We seek, among 9 films that contain yttrium, a crystal with a band gap of 2.645 eV. A deviation of 0.100 eV is accepted. Each candidate is calculated separately with PBE, using VASP.

The mean nearest-neighbour distance of each candidate is known from earlier calculations. The values are listed below.

```
candidate       crystal structure                     film  mean nearest-neighbour distance (Å)
Y2Si2SeO6(110)                  –  11 Å, Se at the surface                                 1.79
YAs(001)                rock salt                    5.8 Å                                 2.87
YScN2(110)                 P4/mmm                    7.1 Å                                 2.28
NaYS2(11-20)                 R-3m                    6.0 Å                                 2.69
YCu(110)                CsCl type                   14.8 Å                                 2.89
Gd2YCu3(110)                    –   7 Å, Gd at the surface                                 2.93
YZn4Au(11-20)              P6/mmm                    4.4 Å                                 2.71
YScAlN3(001)                    –   13 Å, Y at the surface                                 2.10
LuYO3(11-20)                P-3m1                    3.6 Å                                 2.09
```

Earlier results suggest a rule that holds for films that contain yttrium. Where the mean nearest-neighbour distance is larger, the band gap is mostly smaller. We follow this rule in choosing candidates.

1. We begin with YScAlN3(001). The result is 0.183 eV.
2. Too low. We move to a smaller mean nearest-neighbour distance and select Y2Si2SeO6(110), with 1.79 Å. There the value is 3.919 eV.
3. Too high. We move to a larger mean nearest-neighbour distance and select LuYO3(11-20), with 2.09 Å. There the value is 2.698 eV.

With this result the target is met. The search ends here.